## Locating a target effective electron mass among crystals that contain nitrogen

To identify which of 10 crystals that contain nitrogen reaches an effective electron mass of 0.266 mₑ, within 0.020 mₑ, the candidates are calculated in turn with PBE in VASP. For each candidate, the band gap from earlier calculations is shown in the table.

```
candidate          band gap (eV)
Sc2Al3InN6 (P1)            2.712
Y4Sc2AlInN8 (P1)           0.972
HfGeN2O (Cc)               3.340
La3Ge2N3O4 (Immm)          0.302
Hf3Si3N8 (Imm2)            1.286
Sc2Al2GaN5 (C2/m)          1.049
YScAl2N4 (Cmmm)            0.837
LuBe2N2Cl (P-6m2)          0.978
Al3Ga2N5 (R-3m)            2.015
Y2GaBN4 (Cm)               0.557
```

The choice is guided by earlier results for crystals that contain nitrogen, in which those with a larger band gap mostly have a larger effective electron mass.

Sc2Al3InN6 is calculated first and yields 0.372 mₑ. This is too high, so a crystal with a smaller band gap is taken next: Al3Ga2N5, with 2.015 eV. It gives 0.351 mₑ. Since the target has been exceeded, Hf3Si3N8 is chosen for its smaller band gap of 1.286 eV, and it gives 0.475 mₑ. For Hf3Si3N8, the value departs from the target against expectation. Evidently more than the band gap matters, and further candidates are calculated. As the value is too high, La3Ge2N3O4 is calculated next, its band gap being smaller at 0.302 eV. The result is 0.269 mₑ. The target value of 0.266 mₑ is reached with this crystal, after four runs in total.